The aim is to find, among 13 point defects in crystals that contain tin, one with a maximum gap near the Fermi level of 3.3 eV to within 0.1 eV. I compute the maximum gap near the Fermi level for one candidate at a time using r2SCAN in VASP.

The distance to the site's neighbours of each candidate is known from earlier calculations and is listed in the table below.

| candidate | crystal structure | defect | mean distance to neighbours (Å) |
|---|---|---|---|
| SnS | Pnma | Sb-doped, cell of 32 atoms | 2.576 |
| GeSnSe3S | – | 16.7% Al, sheet | 2.558 |
| SnSiO4 | P-42_1m | Ga-doped, cell of 24 atoms | 1.982 |
| ZrSn2S6 | – | 16.7% P, sheet | 2.654 |
| SiSn5C6 | P31m | P-doped, cell of 36 atoms | 2.443 |
| BaAg2SnS4 | I222 | Bi-doped, cell of 32 atoms | 2.665 |
| Cu2ZnSnSe4 | I-4 | Lu-doped, cell of 32 atoms | 2.662 |
| Zn2Sn3O8 | P6_3mc | Sb-doped, cell of 26 atoms | 2.181 |
| HfSn3S8 | R-3m | Bi-doped, cell of 24 atoms | 2.720 |
| Hf2Sn2TeS7 | Cm | Sc-doped, cell of 24 atoms | 2.586 |
| HfSi2SnO8 | I-4m2 | 25% In | 1.991 |
| Ga4SnSb2Te | I-42m | Se-doped, cell of 32 atoms | 2.622 |
| Si3SnC4 | P-43m | B-doped, cell of 32 atoms | 2.037 |

I guide the selection by a trend seen in earlier results for point defects in crystals that contain tin: a larger distance to the site's neighbours mostly comes with a smaller maximum gap near the Fermi level.

1. I begin with Bi-doped HfSn3S8 and find a maximum gap near the Fermi level of 0.5 eV.
2. The result falls short of the target. I therefore choose Ga-doped SnSiO4, whose distance to the site's neighbours is smaller at 1.982 Å, and obtain 3.3 eV.

I therefore take this crystal as the one I was looking for, since its result meets the target within the tolerance. In total I made two runs.